The task: among 13 crystals of space group R3, find one with a minimum direct gap of 5.2 eV, give or take 0.2 eV. Each candidate is calculated separately with HSE06, using the unnamed plane-wave code. A relaxation with PBE provided the crystal structures for these calculations. The candidates and their known mean atomic mass are as follows.

\begin{tabular}{lr}
\hline
candidate & mean atomic mass (u) \\
\hline
AlGaIn2O6 & 42.23 \\
MgZnSiGeO6 & 28.64 \\
ScAl2BiO6 & 40.39 \\
Al2GaInO6 & 33.45 \\
Al3GaO6 & 24.67 \\
Ru4SiGe3 & 81.28 \\
Ti2AlCuO6 & 28.23 \\
AlGa5As6 & 68.76 \\
Na2Nb2Se3O3 & 51.67 \\
ScGaIn2O6 & 44.03 \\
Na2Ta2S3O3 & 55.21 \\
YGaIn2O6 & 48.43 \\
TiMn2SnO6 & 37.24 \\
\hline
\end{tabular}

Among crystals of space group R3, a higher mean atomic mass has mostly gone with a smaller minimum direct gap in earlier results, which tells us where to look.

First up is Na2Nb2Se3O3, with a result of 1.5 eV. Since the result is too low, Al3GaO6 comes next. Its mean atomic mass of 24.67 u is lower. The calculation gives 6.5 eV. Using a linear estimate through the last two points, we aim for a mean atomic mass of about 31.69 u. That leads us to Al2GaInO6, with 33.45 u, and the result is 4.6 eV. A straight line through the last two results puts the target at a mean atomic mass of about 30.68 u. Of the remaining candidates, MgZnSiGeO6 comes nearest (28.64 u), and it gives 5.3 eV. This crystal meets the target, and we have found it after four runs.